Among 14 crystals that contain nitrogen, a crystal with a minimum direct gap of 0.8 eV (tolerance 0.2 eV) is sought. Each candidate is calculated separately with HSEsol in VASP 6.6.1. Structural relaxation was performed separately, with r2SCAN. Known values of mean atomic mass for all candidates:

```
candidate,mean atomic mass (u)
NaCNO (R3m),16
YScGa2N4 (P4mm),41
Al5InN6 (P2/m),28
B2PN (P3m1),17
YGa2N3 (C2/c),45
YScInN3 (Pm),48
ZnIn2SnN4 (Pm),59
YSc2N3 (C2/c),37
ScCuNF (P3m1),35
ZnGa2SnN4 (Pm),47
BaTaNO2 (P4/mmm),73
InN (rock salt),64
Al6PN5 (Cm),22
LaN (rock salt),76
```

For crystals that contain nitrogen, earlier results indicate that mean atomic mass and minimum direct gap mostly move in opposite directions: a higher mean atomic mass goes with a smaller minimum direct gap. This relation is used to select candidates.

For YSc2N3, the first crystal calculated, the minimum direct gap comes out as 1.7 eV. Since the value exceeds the target, the search moves to a higher mean atomic mass. ZnGa2SnN4, at 47 u, gives 1.4 eV. Assuming a linear relation between the last two points gives 67 u. The remaining candidate closest to this in mean atomic mass is InN (64 u). Its value is 1.8 eV. The value for InN deviates from the trend expected from its mean atomic mass. Factors other than mean atomic mass evidently contribute. The search goes on. Since the value exceeds the target, the search moves to a higher mean atomic mass. LaN, at 76 u, gives 0.7 eV. This crystal meets the criterion, which concludes the search.